## Searching among point defects in crystals that contain aluminium for a prescribed maximum gap near the Fermi level

Calculations with VASP 6.6.1, using PBEsol, are performed candidate by candidate in order to find which of 13 point defects in crystals that contain aluminium has a maximum gap near the Fermi level of 1.021 eV, within 0.100 eV. Earlier calculations give the change in volume per atom of each candidate, as listed in the table below.

| candidate | crystal structure | defect | change in volume (%) |
|---|---|---|---|
| Al2CdS4 | spinel | Zn-doped, cell of 28 atoms | -1.970 |
| Al2AsPO8 | I-4 | Cd-doped, cell of 24 atoms | 6.142 |
| Sc2AlGaO6 | R3 | La-doped, cell of 40 atoms | 1.545 |
| AlN | R3m | Pb-doped, +2.25% biaxial strain in the (111) plane, cell of 32 atoms | 1.768 |
| Al2GaP3 | Imm2 | Si-doped, −2% biaxial strain in the (100) plane, cell of 30 atoms | -0.292 |
| Al2GaSb3 | Imm2 | Se-doped, cell of 30 atoms | -0.416 |
| AlBiO3 | R3c | 25% Sn | 6.004 |
| AlGa2AsP2 | I-4m2 | Zn-doped, cell of 30 atoms | -0.249 |
| AlGa2InAs4 | Pm | 12.5% Se | 1.544 |
| Al3Ga2InP6 | Pm | Si-doped, cell of 24 atoms | -0.883 |
| Al2CS | R3m | N-doped, cell of 28 atoms | -1.677 |
| Y2AlGaN4 | P2/m | Ti-doped, cell of 32 atoms | -0.432 |
| ScAl7N8 | Cm | 7.14% Hg | 3.233 |

Earlier results for point defects in crystals that contain aluminium show that those with a larger change in volume per atom mostly have a larger maximum gap near the Fermi level, and this guides the choice of candidate. The first candidate is AlBiO3 with 25% Sn, whose maximum gap near the Fermi level comes out at 2.655 eV. As the result exceeds the target, the next candidate should have a smaller change in volume per atom. ScAl7N8 with 7.14% Hg, with 3.233 %, yields 2.444 eV. This is too high, so a crystal with a smaller change in volume per atom is taken next: Zn-doped AlGa2AsP2, whose change in volume per atom is -0.249 %. It gives 1.229 eV. On a linear estimate from the last two results, the target corresponds to a change in volume per atom of roughly -0.845 %. The closest remaining candidate is Si-doped Al3Ga2InP6, at -0.883 %, which yields 1.070 eV. This is the crystal that was looked for, and no further candidates need be examined.